Search among crystals of space group R-3m that contain tungsten for a crystal with a given mean nearest-neighbour distance

The aim is to find, among 14 crystals of space group R-3m that contain tungsten, a crystal whose mean nearest-neighbour distance is within 0.020 Å of 2.928 Å. Each candidate is calculated in turn with PBEsol in VASP.

For all candidates, the mean atomic mass is known beforehand and listed below.

| candidate | mean atomic mass (u) |
|---|---|
| AlW2C | 101.67 |
| VMn4Cr2W | 69.82 |
| RuW | 142.45 |
| W2GeC | 113.08 |
| Hf2VMn4W | 101.44 |
| WMo | 139.90 |
| Hf3W2N5 | 97.32 |
| CrW4 | 157.47 |
| TiTaW2Mo4 | 122.54 |
| HfW | 181.17 |
| Rh2W2C | 117.10 |
| Zr2Nb2WC5 | 61.22 |
| AgW3 | 164.85 |
| HfWC2 | 96.59 |

Among crystals of space group R-3m that contain tungsten, a higher mean atomic mass has mostly gone with a larger mean nearest-neighbour distance in earlier results. The choice is guided by this.

First, HfWC2 is calculated, giving 2.211 Å. Being too low, the result calls for a higher mean atomic mass. HfW, with 181.17 u, gives 2.925 Å. The search therefore ends here, with this crystal as the one sought.